## Finding a chosen maximum atomic spin moment among crystals of three elements

Using VASP 6.6.1 with PBE+U, candidates among 15 crystals of three elements are calculated one by one until one has a maximum atomic spin moment of 3.94 μB, within 0.30 μB.

From previous calculations, the volume per atom of each candidate is listed below.

```
candidate,structure,volume per atom (Å³)
Ca2Mn2O5,Pbam,12.1
V2Mn3O8,Cmce,12.5
Sr5V4O15,P-3m1,12.3
SrMnO3,C222_1,12.2
V4Pb4O13,P1,13.2
Eu2Cu12P7,P-3,14.7
Eu2Co3Ge5,Ibam,17.4
Gd2Ga12Ni,P4/nbm,18.8
Gd2Al3Ni,P6_3/mmc,19.4
Eu4Al2Si3,P6_3/mmc,25.6
Na5VO5,C2/c,13.6
CrInF5,Cmcm,15.8
NiP2F12,I-42d,12.9
Eu2CoC4,Ibam,15.5
Al2Ni3O6,Pnnm,10.9
```

Choice of candidate uses a trend from earlier results: among crystals of three elements, those with a larger volume per atom mostly have a larger maximum atomic spin moment. Beginning with Eu2CoC4 gives 6.68 μB. Since the value is too high, a crystal with a smaller volume per atom is chosen next. This is Ca2Mn2O5, with 12.1 Å³, and it gives 3.81 μB. Ca2Mn2O5 meets the target with 3.81 μB, after two runs.